Among 9 crystals that contain cadmium I want to find one with a band gap of 0.974 eV, within 0.060 eV. The band gap is computed with PBE+D3(BJ) in CP2K for one candidate after another. I already know the mean atomic mass of all candidates. Here it is:

| candidate | structure | mean atomic mass (u) |
|---|---|---|
| Cd2SeSO8 | Amm2 | 38.65 |
| ZnCdSeS | Pmm2 | 72.21 |
| Zn5CdSe6 | Amm2 | 76.09 |
| Zn2CdSb2 | P-3m1 | 97.34 |
| CdAg2GeO4 | P-3m1 | 58.10 |
| Zn2CdS3 | I-4m2 | 56.56 |
| ZnCdSn2O4 | P4/nmm | 59.90 |
| Zn3CdTe2S2 | Cmm2 | 78.48 |
| CdSiAs2 | I-42d | 72.58 |

Within crystals that contain cadmium, earlier results point to a trend: the mean atomic mass and the band gap mostly move in opposite directions. I choose the next candidate with this in mind.

The first candidate is Cd2SeSO8. It gives 2.014 eV.

That is too high, so I turn to a crystal with a higher mean atomic mass: ZnCdSn2O4, at 59.90 u. It gives 1.010 eV.

This is near enough to 0.974 eV, and I take this crystal as the one sought.